## Determination of the strain along [001] under uniaxial stress that yields a prescribed band gap in BiSbTeSe2 (C2/m)

A sequence of runs with PBE+D3(BJ) in VASP 6.6.1 is carried out to identify the strain along [001] under uniaxial stress at which the band gap of BiSbTeSe2 (C2/m) equals 0.206 eV within 0.005 eV. The settings considered here are restricted to -3, -2, -1 and 0 %.

The first run, at -1 %, yields 0.242 eV. Since the value is too high and the direction of change is not yet known, a second calculation is carried out at -3 %, yielding 0.146 eV. A straight line through the last two runs reaches the target at about -1.8 %. The nearest available setting, -2 %, gives 0.205 eV. The target is thus reached within the tolerance, and the search was completed after three runs.

The following table gathers every run reported here, in order of execution.

| strain (%) | band gap (eV) |
|---|---|
| -1 | 0.242 |
| -3 | 0.146 |
| -2 | 0.205 |